Which of 9 crystals of space group P-3m1 has a bulk modulus of 209 GPa within 6 GPa? Bulk modulus is calculated one candidate at a time with r2SCAN in the unnamed code.

The mean nearest-neighbour distance of the candidates, from earlier calculations:

```
candidate  mean nearest-neighbour distance (Å)
TaNbN2                                  2.2210
Mg2TaO3                                 2.0955
Mg3As2                                  2.6633
AgPdSn2                                 2.7548
Sc2InN3                                 2.2602
LaIn2N3                                 2.4163
Mg3P2                                   2.5823
Mg3Sb2                                  2.8785
Hf2CO                                   2.2712
```

Among crystals of space group P-3m1, those with a larger mean nearest-neighbour distance have mostly had a lower bulk modulus in earlier results, which guides the search.

Candidate 1 is Mg3P2, with a bulk modulus of 66 GPa. Since the target is undershot, the next candidate is Sc2InN3, whose mean nearest-neighbour distance is smaller at 2.2602 Å, and it returns 205 GPa. Close enough to 209 GPa, so this is the crystal sought.